### Finding the biaxial strain in the (001) plane that gives Co2Pt4Ge3 (Amm2) a chosen volume per atom

Which biaxial strain in the (001) plane gives Co2Pt4Ge3 (Amm2) a volume per atom of 14.633 Å³, within 0.008 Å³? We find out by calculation with PBE in CP2K 2026.2. Runs are available only at -1, -0.5, 0, +0.5 and +1 %.

The starting point is 0 %. There the value is 14.671 Å³.

So far the value is too high. We know that stretching a crystal usually gives it more volume. The search therefore moves to -0.5 %. The result is 14.629 Å³. The target was 14.633 Å³. This result lies within the tolerance, so we stop after two runs.